## Targeting a prescribed volume per atom of ScCo4Si (P-6m2) via the biaxial strain in the (0001) plane

The target is a volume per atom of 13.41 Å³ ± 0.04 Å³ for ScCo4Si (P-6m2). The biaxial strain in the (0001) plane is varied and each setting is evaluated with PBE in GPAW 26.7.0. Calculations are available only at the following settings: -2.4, -1.2, 0, +1.2 and +2.4 %.

Starting at +1.2 %, the calculation returns 13.22 Å³. The current value is too low. Since stretching a crystal usually gives it more volume, the next run uses +2.4 % and gives 13.42 Å³. This meets the target of 13.41 Å³ within tolerance, and the search stops. The interpolated setting for exactly 13.41 Å³ is about +2.34 %.